Question: which of 10 crystals that contain gallium reaches a density of 8.624 g/cm³, to within 0.200 g/cm³? Candidates are run one after another with PBEsol in VASP.

The mean atomic mass is already known for every candidate and is listed below.

```
candidate    structure  mean atomic mass (u)
La3Ga2InPt3       Amm2                 139.6
ScGa3N4             Cm                  38.8
Al2Ga4SbAs5         Cm                  69.1
Y3Al2GaN6         P3m1                  39.5
LaGa3Rh           I4mm                  90.2
Ga2AsP            C2/m                  61.3
YGaFe3Bi         P-6m2                  89.2
GaIn5As2N4        P31m                  70.8
AlGa3Sb4          Pmm2                  90.4
Ga2In2AsP3         R3m                  67.1
```

Since earlier results for crystals that contain gallium show a higher mean atomic mass mostly going with a higher density, the search follows that pattern when choosing candidates.

The first candidate is ScGa3N4, with a density of 5.330 g/cm³. Since that is too low, we pick YGaFe3Bi, whose mean atomic mass is higher at 89.2 u. Its result is 8.720 g/cm³. That fits, so the search stops with this crystal.